Target for this series: a strain normal to the plane of -1.369 % for MnNiP (P-62m), within 0.100 %, by adjusting the biaxial strain in the (11-20) plane. Calculations are done with PBEsol in VASP 6.6.1. No settings other than -1.6, -0.8, +0.8 and +1.6 % could be computed in this series.

The series began at +0.8 %, with a result of -0.715 %. It is known that a crystal that is stretched in a plane usually gets thinner across it. As the present value is too high, the search moved to +1.6 %, which gave -1.390 %. The result agrees with the target of -1.369 % within the tolerance, so no further runs are needed. The search took two runs. Interpolating between the runs, exactly -1.369 % would be reached at about +1.575 %.